Setting the density of MgSc4ZnSe8 (F-43m) by biaxial strain in the (001) plane

At what biaxial strain in the (001) plane does the density of MgSc4ZnSe8 (F-43m) reach 4.309 g/cm³, within 0.007 g/cm³? Calculations with MACE-MPA-0 in MACE answer this. Calculations can be done for -3, -2, -1 and 0 % and for no other setting.

The first run, at -1 %, gives 4.324 g/cm³. The value so far is too high. Since stretching a crystal usually lowers its density, the next setting is 0 %. It gives 4.287 g/cm³. -1 % and 0 % are neighbours, and the target of 4.309 g/cm³ falls between their results. Neither is close enough. The better of the two is -1 %, at 4.324 g/cm³. Between them, a straight line crosses 4.309 g/cm³ at about -0.6 %.